### Tuning BiSbSe3 (single layer) to a target minimum direct gap by way of the biaxial strain in its plane

Goal: find the biaxial strain in its plane at which the minimum direct gap of BiSbSe3 (single layer) reaches 1.09 eV, within 0.01 eV. Calculations with r2SCAN in GPAW answer this. We can run at 0, +1.2, +2.4 and +4.8 %, nothing in between.

A first calculation at +2.4 % yields 1.19 eV. Too high, with no direction known from one run. Second run at 0 %: 1.27 eV. By a straight line through the last two points, the target lies at about +5.4 %. The run at +4.8 %, the closest setting available, gives 1.09 eV. This is within the tolerance, so the search ends.